The question is which shear strain between [11-20] and [1-100] brings the minimum optical phonon frequency of TaB2 (P6/mmm) to 398.43 cm⁻¹ within 0.90 cm⁻¹. It is answered by runs with PET-MAD-S 1.6 in UPET. The available settings are limited to 0, +1.12, +2.25 and +3.38 %.

A first calculation at 0 % yields 417.67 cm⁻¹.

The first run used a setting at one end of the range. Its value was too high. Only settings on one side remain. The next run uses +2.25 %. It gives 405.57 cm⁻¹.

A straight line through the last two runs reaches the target near +3.6 %. The nearest available setting is +3.38 %, which gives 398.80 cm⁻¹.

This matches the target of 398.43 cm⁻¹ within the tolerance. The search stops here.